Finding the biaxial strain in the plane normal to [001] that gives CdS (wurtzite) a chosen band gap

We want to find the biaxial strain in the plane normal to [001] at which CdS (wurtzite) has a band gap of 1.03 eV, give or take 0.01 eV. To do so, we run calculations with PBEsol in the unnamed code. Only the following settings can be computed: -3, -2.4, -1.8, -1.2, -0.6 and 0 %.

At -3 %, the starting point, the result is 1.00 eV. The first run already used a setting at one end of the available range, and its result came out too low. That leaves only settings on one side to try, so the next run uses -1.8 %. It gives 1.05 eV.

If the result changed in a straight line, the target would lie at about -2.28 %. The run at -2.4 %, the nearest available setting, gives 1.03 eV. This result is within the tolerance, which brings the search to an end.